The ionisation energy of films with (11-20) faces and a search for a chosen value

Which of 8 films with (11-20) faces has an ionisation energy of 4.3 eV, within 0.1 eV? To find out, we calculate the ionisation energy with PBEsol in SIESTA, one candidate at a time. The following table gives, for each candidate, the band gap found in earlier calculations.

| candidate | crystal structure | film | band gap (eV) |
|---|---|---|---|
| Ge(11-20) | P6_3/mmc | 8.1 Å, H-capped | 1.5 |
| MgAlInO4(11-20) | R3m | 6.6 Å | 1.9 |
| La2LuYO6(11-20) | P3m1 | 3.8 Å | 3.3 |
| Si3Ge(11-20) | P3m1 | 7.7 Å, H-capped | 1.6 |
| Li2SnN2(11-20) | P-3m1 | 6.5 Å | 0.8 |
| Ca2NCl(11-20) | P-3m1 | 7.2 Å | 1.3 |
| MgCdTe2(11-20) | R3m | 4.6 Å | 2.6 |
| In2SbP(11-20) | P3m1 | 4.4 Å | 1.6 |

A useful guide here comes from earlier results for films with (11-20) faces. In these, a larger band gap is mostly found together with a higher ionisation energy, and we chose candidates accordingly. We start with MgCdTe2(11-20). Its ionisation energy is 5.7 eV. This is too high, so we next take a crystal with a smaller band gap: Si3Ge(11-20), whose band gap is 1.6 eV. It gives 4.8 eV. Drawing a straight line through the last two results, we expect the target near a band gap of 1.0 eV. The closest remaining candidate is Li2SnN2(11-20) (0.8 eV), which yields 4.2 eV. This crystal fulfils the target of 4.3 eV. It is the one we were looking for, found after three runs.